Worked example: which of the crystals of space group P-6m2 has the wanted transverse speed of sound

There are 10 candidates, all of them crystals of space group P-6m2. We want one with a transverse speed of sound of 2.0 km/s, accurate to 0.1 km/s. The calculations use SevenNet-l3i5+D3(BJ), run in SevenNet.

Earlier calculations give the volume per atom of each candidate. The table below lists these values.

```
candidate  volume per atom (Å³)
KCdCClO3                 16.605
YBe2N2Cl                 11.595
Ga2InCuO4                11.998
YSc2AlO6                 12.361
KCdHCO3                  13.645
AlGaIn2O6                11.426
Be2InN2Cl                10.873
Sc2AlInO6                11.809
ScGaIn2O6                12.402
ScBe2N2Cl                10.118
```

We can use a trend found in earlier results for crystals of space group P-6m2. In these crystals, the transverse speed of sound is mostly lower where the volume per atom is larger. That guides our choice.

Step 1: calculate Be2InN2Cl. The result is 3.9 km/s. We are above the target. We therefore move to a larger volume per atom. The candidate KCdHCO3 has 13.645 Å³ and gives 2.0 km/s. The tolerance is met. We have found the crystal after two runs.